## The minimum direct gap of crystals of space group R3c that contain oxygen: finding a suitable crystal

Which of 12 crystals of space group R3c that contain oxygen has a minimum direct gap of 0.865 eV, within 0.100 eV? To answer this, we calculate the minimum direct gap of one candidate after another with PBE in GPAW. Before these calculations, the structures were relaxed with a different method, PBEsol.

The known values of the mean atomic mass for the candidates are given in the following table.

```
candidate  mean atomic mass (u)
ZnGeO3                     37.2
ScGaO3                     32.5
CdTiO3                     41.7
CdSnO3                     55.8
NaNbO3                     32.8
ScInO3                     41.6
ScAlO3                     24.0
LiTaO3                     47.2
MgTiO3                     24.0
MgSnO3                     38.2
AlBiO3                     56.8
BiFeO3                     62.6
```

Since earlier results for crystals of space group R3c that contain oxygen show that a higher mean atomic mass mostly accompanies a smaller minimum direct gap, we let the mean atomic mass guide the choice.

1. The search starts at ScGaO3, whose calculated minimum direct gap is 4.011 eV.
2. Since the value is too high, the next candidate should have a higher mean atomic mass. We choose BiFeO3 (62.6 u), which gives 0.924 eV.

This crystal is therefore the one sought, and the search ends here.